Aim: to find the biaxial strain in the (001) plane at which the refractive index of AuBr (P4_2/ncm) reaches 2.562, within 0.008. Method: PBE+D3(BJ) calculations in VASP 6.6.1. Calculations can be carried out at the following settings only: -2.4, -1.2, 0, +1.2 and +2.4 %.

Run 1, at 0 %, gives 2.514. This is too low. As the direction is not yet known, a second run is made at +2.4 %, giving 2.441. Estimate (straight line through the last two runs): about -1.6 %. Next run at -1.2 %, nearest available. Result: 2.558. This meets the target of 2.562 within the tolerance, and the search stops here.